Aim of this experiment: find the biaxial strain in the (0001) plane that brings the Fermi velocity of Ru (hcp) to 6.82 ×10⁵ m/s (tolerance 0.02 ×10⁵ m/s). Method: PBEsol, as implemented in Quantum ESPRESSO 7.5. For this question, only the settings -1.6, -0.8, 0, +0.8 and +1.6 % are open to us in the runs.

We begin with -1.6 %, which yields 7.30 ×10⁵ m/s. Because the opening run was made at an extreme setting and already gave a value that is too high, the search can only move in one direction. We continue with 0 %, which yields 7.05 ×10⁵ m/s. From a linear estimate through the two most recent runs, the target should lie at about +1.47 %. The next run is at +1.6 %, the nearest available setting, and gives 6.81 ×10⁵ m/s. The result is within the tolerance, which completes the search. In total we made three runs.